For In2Co (Fddd), the aim is to find the pressure at which the volume per atom comes to 16.6 Å³, within 0.1 Å³, using r2SCAN+rVV10 calculations in the unnamed plane-wave code. Within this work, runs are possible at 0, 2.5, 5, 7.5 and 10 GPa and at no other settings.

The first run, at 0 GPa, gives 17.8 Å³. It is known that pressure lowers the volume per atom. With the present value too high, the next run therefore uses 2.5 GPa, which yields 17.4 Å³. From a straight line through the last two points, about 7.5 GPa should reach the target. Running at the nearest setting, 7.5 GPa, gives 16.7 Å³. The tolerance is satisfied at this point, which concludes the search.